This section determines the shear strain between [1-100] and [11-20] at which PtRu9 (P-6m2) has a mean nearest-neighbour distance of 2.6207 Å, within 0.0008 Å, using r2SCAN in VASP 6.6.1. Only the following settings are available for the runs: 0, +1.8, +3.6 and +5.4 %.

At 0 %, the first run gives 2.6311 Å.

Because the opening run already used the outermost setting and came out too high, the search could move in one direction only. The next run used +3.6 %, with the result 2.6208 Å.

With this, the search is complete after two runs.